Young's modulus as a selection criterion for crystals of space group Pmm2 that contain arsenic

This entry seeks a crystal with a Young's modulus of 120.28 GPa, within 2.00 GPa, among 11 crystals of space group Pmm2 that contain arsenic. Each candidate is calculated in turn with PBEsol, using VASP.

Values of the volume per atom from earlier calculations are given for each candidate in the table below.

```json
[
  {"candidate": "GaIn3As4", "volume per atom (Å³)": 26.8},
  {"candidate": "Al2GaBAs4", "volume per atom (Å³)": 20.4},
  {"candidate": "In4As3P", "volume per atom (Å³)": 27.5},
  {"candidate": "AlGa3SbAs3", "volume per atom (Å³)": 24.1},
  {"candidate": "Al8SbAs7", "volume per atom (Å³)": 23.7},
  {"candidate": "Al4As3P", "volume per atom (Å³)": 22.3},
  {"candidate": "Al3BAsP3", "volume per atom (Å³)": 18.6},
  {"candidate": "AlBSbAs", "volume per atom (Å³)": 20.6},
  {"candidate": "Al2In2Sb3As", "volume per atom (Å³)": 30.1},
  {"candidate": "Al4SbAsP2", "volume per atom (Å³)": 23.0},
  {"candidate": "Ga4As3P", "volume per atom (Å³)": 22.0}
]
```

Among crystals of space group Pmm2 that contain arsenic, a larger volume per atom has mostly gone with a lower Young's modulus in earlier results, and the choice is guided by this. The search begins with Al4SbAsP2, which gives 99.10 GPa. The value lies below the target, so AlBSbAs, whose volume per atom of 20.6 Å³ is smaller, is calculated next, giving 119.21 GPa. This crystal meets the target within the tolerance and is the one sought, found after two runs.